The search covers 13 crystals of space group P3m1 that contain phosphorus. The goal is a Debye temperature of 419.6 K, within 10.0 K. One by one, candidates get a PBE calculation in GPAW 26.7.0. Past calculations have worked out the mean nearest-neighbour distance for each of these crystals. The table below collects them.

```
candidate  mean nearest-neighbour distance (Å)
Al3As2P                                   2.43
Al3P2N                                    2.15
K2Pb2SbP                                  3.06
Li3LaAsP                                  2.67
In2AsP                                    2.61
Al2InP3                                   2.41
Al2SbP                                    2.47
In3AsP2                                   2.59
Ga3As2P                                   2.45
K2Sn2SbP                                  3.01
InBSbP                                    2.22
Li3LaBiP                                  2.74
Ga2BP3                                    2.19
```

Earlier results for crystals of space group P3m1 that contain phosphorus show a pattern. Those with a larger mean nearest-neighbour distance mostly have a lower Debye temperature. This guides the choice of the next candidate.

The search begins with Al3P2N. The calculation gives 559.0 K.

The result is above the target. We turn to a crystal with a larger mean nearest-neighbour distance: Al2SbP, at 2.47 Å. Its result is 361.0 K.

Draw a straight line through the last two points. It reaches the target at a mean nearest-neighbour distance of roughly 2.38 Å. Al2InP3, at 2.41 Å, is the closest match left. It gives 417.5 K.

This is the crystal the search was looking for.